Finding the biaxial strain in the (001) plane that gives NaI (rock salt) a target minimum direct gap

The target is a minimum direct gap of 6.72 eV for NaI (rock salt), with a tolerance of 0.01 eV. We vary the biaxial strain in the (001) plane and compute each setting with GLLB-SC in GPAW. We first relax all structures with PBEsol and then run the calculations on them. We restrict the calculations to the settings -1.2, 0, +1.2 and +2.4 %, since the setup admits no others.

The first run, at +2.4 %, gives 6.67 eV. With the first setting at the edge of the range and its value too low, the search has only one direction to go. It proceeds to 0 %, which gives 6.75 eV. A straight line through the two latest runs points to about +0.9 %. The closest available setting, +1.2 %, returns 6.71 eV. This lies within the tolerance, and the search ends after three runs.